Of 13 crystals that contain oxygen, the aim was to identify one with a volume per atom of 12.5 Å³, to within 0.6 Å³. The volume per atom was obtained with PBE in the unnamed plane-wave code, candidate by candidate. Each candidate's mean atomic mass was available in advance and is shown in the table below.

```
candidate,structure,mean atomic mass (u)
Ge3SnO8,Cmmm,39
InO2,F-43m,49
Cd3O,R-3m,88
Rb3NaO2,I4/mmm,52
TaNbO,Pmmn,97
ZnCd2O3,P3m1,56
Si5O,I4/mmm,26
La2O,P-6m2,98
La2O,P4/mbm,98
Mg3O2,R-3c,21
Sr2SO,P4/mmm,56
SrO,P6/mmm,52
La5O,P6/mmm,118
```

Previous results for crystals that contain oxygen indicated that the mean atomic mass and the volume per atom mostly rose together, with a higher mean atomic mass usually meaning a larger volume per atom. This informed the selection.

The search began with La2O (P-6m2), which gave 27.5 Å³. The result was too high. A candidate with a lower mean atomic mass was therefore chosen, Si5O at 26 u, and it gave 15.1 Å³. As the result lay above the target, Mg3O2 was taken next for its lower mean atomic mass of 21 u, and it gave 12.5 Å³. This was the crystal that had been sought, and the search ended there.